We are looking for a crystal among 10 crystals of three elements with a maximum zone-centre phonon frequency without LO shift of 436.60 cm⁻¹, give or take 30.00 cm⁻¹. Each candidate is calculated in turn with PBEsol in VASP 6.6.1. Earlier calculations give the volume per atom for each candidate:

| candidate | structure | volume per atom (Å³) |
|---|---|---|
| MgSO4 | I-4 | 17.3 |
| NaCdP | P6_3mc | 25.0 |
| FeAsCl | Pmn2_1 | 15.7 |
| InB3P4 | P-43m | 14.6 |
| InSbS2 | P-6m2 | 25.3 |
| K2MoO4 | spinel | 17.3 |
| Ga3As2N | I-4m2 | 18.3 |
| YbPd2Pb2 | I4/mmm | 24.2 |
| ScPdP | half-Heusler | 17.4 |
| MnCdSe2 | R3m | 26.3 |

Among crystals of three elements, a larger volume per atom has mostly gone together with a lower maximum zone-centre phonon frequency without LO shift in earlier results, which helps guide the choice here.

We start with MgSO4, which gives 1111.39 cm⁻¹. Too high, so the next candidate should have a larger volume per atom. We take MnCdSe2 (26.3 Å³) and get 215.43 cm⁻¹. A linear estimate from the last two results points to a volume per atom of roughly 24.1 Å³. The closest remaining candidate is YbPd2Pb2, at 24.2 Å³, which gives 169.57 cm⁻¹. For YbPd2Pb2, the value went the wrong way despite the rule of thumb. Clearly the volume per atom does not tell the whole story, but we keep going. To bring the value up, we choose a crystal with a smaller volume per atom, namely Ga3As2N (18.3 Å³). The result is 434.65 cm⁻¹. This crystal meets the target of 436.60 cm⁻¹ within the tolerance, and the search ends.